**Pressure and the mean nearest-neighbour distance of C (diamond)**

The task for C (diamond) is to find the pressure that brings its mean nearest-neighbour distance to 1.5191 Å, within 0.0010 Å, using PBEsol calculations in VASP 6.6.1. Available settings for the runs: 0, 5, 10, 15 and 20 GPa, and no others.

First run at 0 GPa: 1.5401 Å. With the value too high and the fact that pressure usually brings the atoms closer together, 10 GPa is the next setting to run. It yields 1.5292 Å. Fitting a straight line to the last pair of runs points to about 19.3 GPa. At 20 GPa, the nearest setting on offer, the result is 1.5191 Å. 20 GPa gives 1.5191 Å, which meets the target of 1.5191 Å. That ends the search, after three runs.